**Setting the volume per atom of B6PN5 (P-6m2) through the pressure**

The goal is a volume per atom of 9.25 Å³ for B6PN5 (P-6m2), within 0.04 Å³. We look for the pressure that gives it. The runs use MACE-MPA-0+D3(BJ) in MACE. The catch is that runs exist for 0, 2, 4 and 8 GPa and for nothing in between.

Start with 0 GPa. The value comes out at 9.76 Å³. The value came out too high. What we know is that pressure lowers the volume per atom. So 4 GPa is the sensible next step. It gives 9.27 Å³. That result falls inside the tolerance. The search ends here, with two runs in total.